Y2O3 (R-3c): finding the share of Y replaced by Lu that gives the wanted longitudinal speed of sound

To find the share of Y replaced by Lu at which the longitudinal speed of sound of Y2O3 (R-3c) comes to 6.56 km/s, give or take 0.06 km/s, I did a series of MACE-MPA-0+D3(BJ) runs in MACE. I have 0, 25, 50, 75 and 100 % to choose from when setting up runs, and nothing in between.

Starting at 50 %, I get 5.74 km/s. The value is below the target. To see which direction raises it, I ran 0 % next and got 6.52 km/s. That meets the target: 0 %, with 6.52 km/s, after two runs.